Here we want to know what pressure brings the maximum zone-centre phonon frequency without LO shift of Hf (hcp) to 119 cm⁻¹, within a tolerance of 1 cm⁻¹. Each step is a calculation with PBEsol using VASP 6.6.1. You cannot pick any value you like here. Runs are possible at 0, 1.5, 3, 4.5 and 6 GPa, and at no other settings.

As a first run, we take 0 GPa. This gives 105 cm⁻¹. Because we started at an extreme setting and the result was too low, there is only one direction left to go. Next comes 1.5 GPa, which gives 110 cm⁻¹. Next, we draw a straight line through the last two points. It meets the target near 4.2 GPa, so we run at 4.5 GPa, the closest setting, and get 119 cm⁻¹. Here the result matches the target of 119 cm⁻¹ within the tolerance, and the search ends.